# Finding the strain along [010] under uniaxial stress that gives CsSnI2Cl (Pmmm) the wanted mean nearest-neighbour distance

Which strain along [010] under uniaxial stress gives CsSnI2Cl (Pmmm) a mean nearest-neighbour distance of 3.1856 Å, within 0.0009 Å? Calculations with PET-MAD-S 1.6 in UPET settle this. We pick the answer from -1.5, -1, -0.5 and 0 %, because those are the only settings we can run.

Starting at -0.5 %, we obtain 3.1916 Å. The current value is too high. Physics tells us that stretching a crystal usually moves its atoms apart. On that basis we pick -1 % next and get 3.1855 Å. That is within the tolerance, so no further runs are needed. An interpolation between the runs gives about -0.992 % for exactly 3.1856 Å.